**Search for a target Debye temperature among crystals of four elements**

For 11 crystals of four elements, the question is which one reaches a Debye temperature of 500.70 K within 10.00 K. One candidate after another is calculated with PBE, using GPAW 26.7.0.

Earlier calculations give the mean nearest-neighbour distance of each candidate, as listed below.

```
candidate             mean nearest-neighbour distance (Å)
LuScP2O8 (I-4m2)                                     1.68
NaLi5CdCl8 (Immm)                                    2.62
LiGaSeS (I2_12_12_1)                                 2.39
CsRbSn2Br6 (P4/mmm)                                  3.18
LuZnAlPd (F-43m)                                     2.84
AlInCu2O4 (C2/m)                                     1.92
In3SbAsP (Imm2)                                      2.67
SrTi2SnO6 (Fm-3m)                                    2.14
BaSrHf2O6 (Fm-3m)                                    2.27
Li4Zn3CdAs4 (P-43m)                                  2.60
LuYP2O8 (I-4m2)                                      1.69
```

Guided by earlier results for crystals of four elements, in which a larger mean nearest-neighbour distance mostly came with a lower Debye temperature, the search picks its candidates accordingly. First in line is LuScP2O8. Its calculated Debye temperature is 555.50 K. A larger mean nearest-neighbour distance is needed after this high result, and AlInCu2O4, at 1.92 Å, is calculated next, giving 441.64 K. The last two results, on a straight line, point to a mean nearest-neighbour distance near 1.80 Å. Among the candidates not yet calculated, LuYP2O8 (1.69 Å) lies nearest and gives 505.85 K. With this value inside the tolerance, the search is complete after three runs.